The question here is at which strain along [1-100] under uniaxial stress the volume per atom of Co3NiSi8 (R-3m) reaches 12.23 Å³, within 0.01 Å³, and we answer it with LDA calculations in CP2K. We're limited here, because the only settings available for a run are -3, -2, -1 and 0 %.

We start at −2 %, which gives 12.19 Å³. The value so far is too low, and since stretching a crystal usually gives it more volume, the next setting to try is 0 %, which gives 12.28 Å³.

A straight line through the last two runs reaches the target at about −1.1 %. The nearest setting we can use is −1 %, and it gives 12.23 Å³. That is close enough, and with three runs made the search is finished.